Among 11 crystals that contain molybdenum, the aim is to find one with a mean nearest-neighbour distance of 2.107 Å, within 0.030 Å, by calculating the mean nearest-neighbour distance with PET-MAD-S 1.6 in UPET for one candidate after another. The following table gives the known mean atomic mass of each candidate.

```
candidate   structure  mean atomic mass (u)
TiMoC            P31m                    52
V3W2MoSi3        I4mm                    78
TaMoC2          P-6m2                    75
WMoSi2Ge2        Amm2                    80
WMoO6            Cmmm                    47
AlCuMo2O8          P2                    34
WMo4As4P           Cm                    90
MoSiC2            R3m                    37
Sr4RuMoO8        Cmmm                    48
HfAlGaMoO8         Cm                    42
Ta2NbMo2C5     I4/mmm                    71
```

Among crystals that contain molybdenum, a higher mean atomic mass has mostly gone with a larger mean nearest-neighbour distance in earlier results, and this guides the search.

For Ta2NbMo2C5, the first candidate, the result is 2.185 Å. Next, because the value is too high, comes TiMoC, whose mean atomic mass of 52 u is lower. Its result is 2.114 Å. The crystal thus meets the target within the tolerance, and the search ended.